Lattice parameter c of Ni3PtSi4 (R3) as a function of share of Si replaced by Al

For Ni3PtSi4 (R3), we look for the share of Si replaced by Al that brings the lattice parameter c to 8.052 Å, to within 0.009 Å, using PBE calculations in VASP. Runs can be done only at 0, 6.25, 12.5 and 25 %, and at no other settings.

The search opens with a run at 12.5 %. The result is 8.102 Å. That is above the target, and a single run does not show which way to move, so a second run is made at 0 %. It gives 8.000 Å.

A straight line through the last two runs reaches the target at about 6.4 %. The nearest available setting is 6.25 %, which gives 8.046 Å. This result is within tolerance, and the search is done.